Runs with SCAN in VASP are made on 13 films that contain zinc, one candidate at a time, to find one with an ionisation energy of 4.467 eV to within 0.070 eV. The crystal structures had been relaxed beforehand with PBEsol. For each candidate, the band gap from previous calculations is listed below.

| candidate | crystal structure | film | band gap (eV) |
|---|---|---|---|
| CdZnS2(11-20) | – | 8 Å, S at the surface | 2.619 |
| Zn5Te2S3(110) | – | 10 Å, Te at the surface | 1.510 |
| ZnS(110) | – | 10 Å, S at the surface | 2.955 |
| Mg4ZnO5(100) | C2/m | 8.6 Å | 0.369 |
| ZnSe(110) | zinc blende | 10.0 Å | 2.290 |
| Zn2Cd2TeS3(11-20) | – | 8 Å, Te at the surface | 2.601 |
| Zn2Cd3Se2S3(11-20) | R3m | 6.1 Å | 2.202 |
| Mg2ZnO3(10-10) | P-3m1 | 10.4 Å | 0.323 |
| Zn3Hg2SeS4(010) | Imm2 | 7.9 Å | 1.189 |
| Na2ZnGeO4(110) | C222_1 | 10.9 Å | 3.178 |
| Zn4CdSe5(11-20) | R3m | 4.0 Å | 2.637 |
| ZnCd2SeS2(010) | Imm2 | 6.1 Å | 2.017 |
| Zn2Te3O8(001) | C2/c | 5.8 Å | 3.680 |

Among films that contain zinc, a larger band gap has mostly gone with a higher ionisation energy in earlier results. The search uses this as a guide. A first run on Zn2Cd2TeS3(11-20) returns an ionisation energy of 6.078 eV. As the result is above the target, the next candidate should have a smaller band gap. Mg4ZnO5(100), at 0.369 eV, comes out at 4.470 eV. That matches the target of 4.467 eV. Search closed after two runs.